# Hf3N2O3 (Cmcm): setting the mean nearest-neighbour distance by strain along [100] under uniaxial stress

Goal of this search: a mean nearest-neighbour distance of 2.0712 Å for Hf3N2O3 (Cmcm), with a tolerance of 0.0006 Å. The setting varied is strain along [100] under uniaxial stress. Calculations use PBEsol in the unnamed plane-wave code. The choice of settings is fixed. Calculations can be done at -2.25, -1.5, -0.75 and 0 %, and at no other values.

The first run, at 0 %, gives 2.0826 Å. We know that stretching a crystal usually moves its atoms apart. The current value is too high. This points to -1.5 % as the next setting. The result is 2.0754 Å. A straight line through the last two runs reaches the target near -2.38 %. The closest available setting is -2.25 %. It gives 2.0715 Å. The result matches 2.0712 Å within the tolerance. We stop here.